Screening crystals of space group P6_3/mcm for a given volume per atom

My goal was to find, among 11 crystals of space group P6_3/mcm, one whose volume per atom comes to 22.05 Å³ within 0.40 Å³. I ran PBEsol calculations in GPAW for one candidate at a time. These are the candidates, each with its known mean atomic mass:

```
candidate,mean atomic mass (u)
Nb5As6,83
Ti2Nb3Si3,57
Zr5Sn3,102
Nb5P6,59
Ti5Si3C,37
Hf5GaSn3,146
Ti3V2Si3,41
Y5Si3,66
Zr5Bi4,144
Ba3N,106
Zr3Mo2Si3,69
```

Earlier results for crystals of space group P6_3/mcm show that those with a higher mean atomic mass mostly have a larger volume per atom, so I used that to guide my choice. The first candidate was Ba3N. Its volume per atom is 42.95 Å³. The result exceeded the target, and a candidate with a lower mean atomic mass was chosen, Ti5Si3C at 37 u. This gave 13.51 Å³. The last two points, on a straight line, suggest a mean atomic mass of about 57 u. Among those left, Ti2Nb3Si3 is nearest with 57 u. It came out at 15.32 Å³. As the last result was too low, the search moved to a higher mean atomic mass and took Nb5As6 (83 u), giving 18.18 Å³. That was too low. I tried Zr5Sn3 next, with a mean atomic mass of 102 u, which is higher, and found 22.00 Å³. So this one fits, and I did not need to look further.